**Finding a crystal with the required maximum zone-centre phonon frequency without LO shift among crystals of space group Pmmm**

The maximum zone-centre phonon frequency without LO shift is to be 121.2 cm⁻¹, within 30.0 cm⁻¹, for one of 11 crystals of space group Pmmm. Candidates are calculated singly with PET-MAD-S 1.6, using UPET. From earlier calculations, the bulk moduli of the candidates are as follows.

```json
[
  {"candidate": "Zr3GeO8", "bulk modulus (GPa)": 213.8},
  {"candidate": "Ti2ZnSi", "bulk modulus (GPa)": 122.7},
  {"candidate": "TiNbSi2", "bulk modulus (GPa)": 139.8},
  {"candidate": "HfTa3C4", "bulk modulus (GPa)": 249.0},
  {"candidate": "TiVSi2", "bulk modulus (GPa)": 147.7},
  {"candidate": "AlInBi2", "bulk modulus (GPa)": 50.5},
  {"candidate": "TiTaSi2", "bulk modulus (GPa)": 147.4},
  {"candidate": "RbPbIBrCl", "bulk modulus (GPa)": 19.7},
  {"candidate": "CsCdIF2", "bulk modulus (GPa)": 36.1},
  {"candidate": "Ag3Pt", "bulk modulus (GPa)": 110.1},
  {"candidate": "CdSiB4", "bulk modulus (GPa)": 147.2}
]
```

In earlier results for crystals of space group Pmmm, the bulk modulus and maximum zone-centre phonon frequency without LO shift mostly rise together, a higher bulk modulus going with a higher maximum zone-centre phonon frequency without LO shift. This shapes the choice.

The calculation for Zr3GeO8, taken first, gives 845.4 cm⁻¹.

The value is too high. Moving to a lower bulk modulus, RbPbIBrCl (19.7 GPa) gives 138.7 cm⁻¹.

The result agrees with the target of 121.2 cm⁻¹ within the tolerance, so this is the crystal sought.